**Screening of crystals of two elements for a target density**

Which of 11 crystals of two elements has a density of 10.4 g/cm³, within 0.3 g/cm³? The density is calculated with RPBE in VASP 6.6.1, one candidate at a time.

Each candidate is listed with its mean atomic mass, which is known beforehand.

| candidate | mean atomic mass (u) |
|---|---|
| BaO (rock salt) | 76.7 |
| ZrN (rock salt) | 52.6 |
| Na2S (antifluorite) | 26.0 |
| AuSn (NiAs type) | 157.8 |
| Li2O (antifluorite) | 10.0 |
| HfO2 (fluorite) | 70.2 |
| GaF (CsCl type) | 44.4 |
| TaN (P6/mmm) | 97.5 |
| CoO (WC type) | 37.5 |
| NbAs (I4_1md) | 83.9 |
| InPd (CsCl type) | 110.6 |

The choice is guided by earlier results for crystals of two elements, in which the density is mostly higher where the mean atomic mass is higher.

For CoO, the first candidate, a density of 6.4 g/cm³ is calculated. Since the result is too low, a higher mean atomic mass is required. The candidate NbAs (83.9 u) gives 7.7 g/cm³. As the value lies below the target, InPd is selected, having a higher mean atomic mass of 110.6 u. It gives 9.9 g/cm³. Too low a value calls for a higher mean atomic mass, and AuSn, with 157.8 u, is calculated next, yielding 10.6 g/cm³. This crystal is accordingly taken as the one that was looked for, and no further crystals are examined.